## Progress on adjusting biaxial strain in the (001) plane to bring the minimum direct gap of ZrHfO4 (P-4m2) to a target value

At which biaxial strain in the (001) plane does ZrHfO4 (P-4m2) reach a minimum direct gap of 4.46 eV, within 0.02 eV? We settle this with PBE calculations done in CP2K 2026.2. We can run the calculation at -1.6, -0.8, 0, +0.8 and +1.6 %, but not at settings between these values.

Our first calculation was done at 0 %. It gives 4.35 eV.
Too low, and with one run we do not know in which direction to change the setting. The second run, at +0.8 %, gives 4.24 eV.
A straight line through the last two runs reaches the target at about -0.80 %. The nearest setting available is -0.8 %, and it gives 4.40 eV.
Drawing a straight line through the last two results puts the target at roughly -1.40 %. The next run was therefore at -1.6 %, the nearest available setting, and gives 4.46 eV.
With 4.46 eV at -1.6 %, the target is reached, and the search is complete after four runs.

The table below lists all runs described above, in the order in which they were made.

| strain (%) | minimum direct gap (eV) |
|---|---|
| 0 | 4.35 |
| 0.8 | 4.24 |
| -0.8 | 4.40 |
| -1.6 | 4.46 |